The goal is to find, among 9 crystals of space group Cmcm, one with an electronic permittivity of 4.156 ± 0.080. Each candidate is calculated with PBEsol in VASP.

Previous calculations provide the minimum direct gap of every candidate, as listed below.

```
candidate  minimum direct gap (eV)
TlCl                           2.1
ScVO4                          3.0
Li2SeO4                        3.7
SrHfO3                         4.0
NaMgF3                         6.7
BaO2                           2.7
Li2SO4                         6.5
Li2TeO4                        2.0
Ba2SrO3                        2.6
```

Among crystals of space group Cmcm, a larger minimum direct gap has mostly gone with a lower electronic permittivity in earlier results. The search uses this to pick candidates.

The first candidate is TlCl, with an electronic permittivity of 5.340. The result is above the target. We move to a larger minimum direct gap and try SrHfO3 (4.0 eV), which gives 4.440. Above the target, so the search turns to a larger minimum direct gap. Li2SO4, at 6.5 eV, yields 2.611. The search ends here without a match. The results so far and the search rule put the wanted crystal at a minimum direct gap between 4.0 eV and 6.5 eV, but none of the untried candidates falls in that range. The closest result was that of SrHfO3, at 4.440.